The aim is to find the biaxial strain in the (111) plane at which the minimum optical phonon frequency of BAs (zinc blende) equals 655.3 cm⁻¹ to within 3.0 cm⁻¹. Calculations were performed with PBEsol in GPAW 26.7.0. The computed settings are restricted to -2.4, -1.2, +1.2 and +2.4 %.

The search starts at −1.2 %, with a result of 701.4 cm⁻¹. Too high. With only one run, the direction is unknown, so +1.2 % was tried next. The result is 675.4 cm⁻¹. A linear estimate based on the last two runs gives about +3.1 %. Of the available settings, +2.4 % is closest. It yields 655.5 cm⁻¹. The result agrees with the target of 655.3 cm⁻¹ within the tolerance, so no further runs were made.

The runs are collected below in the order in which they were made.

```
strain (%)  min. optical phonon at Γ (cm⁻¹)
−1.2                                  701.4
1.2                                   675.4
2.4                                   655.5
```